The question is at which biaxial strain in the (001) plane the Fermi velocity of Fe2NiPt (P2/m) reaches 2.95 ×10⁵ m/s, within 0.01 ×10⁵ m/s. Calculations with PBE in VASP 6.6.1 answer it. Only the settings -1.5, -0.75, 0, +0.75 and +1.5 % are available for runs.

The first setting is 0 %. It yields 3.09 ×10⁵ m/s. The result lies above the target. The direction of change is not yet known. A second run follows at −0.75 %. It gives 3.17 ×10⁵ m/s. Drawing a straight line through the last two runs puts the target at about +1.31 %. The run is made at +1.5 %, as close as possible. It gives 2.95 ×10⁵ m/s. The condition is fulfilled. No further runs are needed.